A target surface energy among films that contain indium

The task was to identify, among 13 films that contain indium, a crystal with a surface energy of 1.908 J/m² ± 0.050 J/m². I calculated candidates one by one using PET-OMAD-S+D3(BJ) in UPET 0.3.1. From earlier calculations I already have the mean nearest-neighbour distance for every candidate, as shown in the following table.

```
candidate         crystal structure    film  mean nearest-neighbour distance (Å)
In2AsP(11-20)                   R3m  10.6 Å                                 2.55
ScInN2(110)                  P4/mmm   4.6 Å                                 2.18
Ga4InSb5(11-20)                 R3m   8.8 Å                                 2.64
In2S3(0001)                    R-3c  11.7 Å                                 2.55
GaInSbAs(11-20)                P3m1   6.4 Å                                 2.52
AlInP2(100)                  Pmn2_1   4.0 Å                                 2.35
Al3In2As4P(010)                Imm2   8.2 Å                                 2.45
AlInO3(10-10)              P6_3/mmc   8.5 Å                                 1.90
Sc2AlInN4(11-20)               P3m1   8.7 Å                                 1.98
GaIn2AsP2(100)                 Imm2   8.2 Å                                 2.45
In2O3(10-11)                   R-3c   9.2 Å                                 2.06
AlIn2SbAs2(100)                Imm2   8.7 Å                                 2.56
InN(11-20)                 wurtzite   9.0 Å                                 2.11
```

To choose among the candidates, I rely on earlier results for films that contain indium, which show that those with a larger mean nearest-neighbour distance mostly have a lower surface energy.

Starting candidate: ScInN2(110), result 1.524 J/m². Since the value falls short of the target, I took Sc2AlInN4(11-20), whose mean nearest-neighbour distance is smaller at 1.98 Å. The result was 1.888 J/m². That matches the target of 1.908 J/m² within the tolerance, so this is the crystal I was after.